This section shows how the biaxial strain in the (001) plane needed for a density of 8.721 g/cm³ in ZrMo2 (cubic Laves) can be found by calculation. We accept a deviation of 0.008 g/cm³ and use vdW-DF-cx in VASP 6.6.1. Only the settings -0.8, 0, +0.8 and +1.6 % are available for the calculations.

Our starting point is 0 %, which gives 8.774 g/cm³. Our result is too high, and we use what is known to decide the next step. As stretching a crystal usually lowers its density, the appropriate setting is +0.8 %. With it we obtain 8.718 g/cm³. The result meets the target of 8.721 g/cm³ within the tolerance, and no further runs are needed.